I wanted to find the pressure at which AlB5N6 (P-62m) has a density of 2.448 g/cm³ (tolerance 0.006 g/cm³), so I ran UPET with PET-OMat-S+D3(BJ) at several settings. Of all the settings, only 0, 0.5, 1 and 1.5 GPa are open to me for runs.

Starting at 0 GPa, I got a value of 2.425 g/cm³.
The last result was too low, and since pressure raises the density, 1 GPa was the sensible next setting. That run gave 2.491 g/cm³.
A straight line through the last two runs reaches the target at about 0.35 GPa. The nearest setting I could use was 0.5 GPa, and it gave 2.452 g/cm³.
That meets the target: at 0.5 GPa the value is 2.452 g/cm³. It took three runs in all.